## Finding the share of Bi replaced by As at which Mg3Bi2 (C2/m) reaches a target lattice parameter c

At what share of Bi replaced by As is the lattice parameter c of Mg3Bi2 (C2/m) equal to 6.8591 Å, within 0.0300 Å? We answer with PBEsol runs in VASP. The available settings are limited to 0, 25, 50, 75 and 100 %.

We begin at 0 % and obtain 7.3341 Å.

An end setting was used first and its value is too high. Only one side is left to search, and 50 % comes next, with 7.0452 Å.

A linear estimate gives about 82 %. The nearest setting that can be run is 75 %. It gives 6.8684 Å.

This matches 6.8591 Å within the tolerance, which ends the search.